I looked for the biaxial strain in the (001) plane at which TaMo2 (Fmmm) has a Fermi velocity of 7.06 ×10⁵ m/s, allowing 0.02 ×10⁵ m/s either way, and used PBE in VASP for every run. Runs can be done at -0.75, 0, +0.75 and +1.5 % and at no other setting.

I began with a run at 0 % and got 7.29 ×10⁵ m/s. The result lies above the target, but one run says nothing about the direction, so I added a run at +0.75 %. That gave 7.20 ×10⁵ m/s. A linear estimate from the last two runs points to about +1.92 %. I used +1.5 %, the closest available setting, and it gave 7.07 ×10⁵ m/s. Since this lies within the tolerance, no further runs were needed. The search took three runs in total.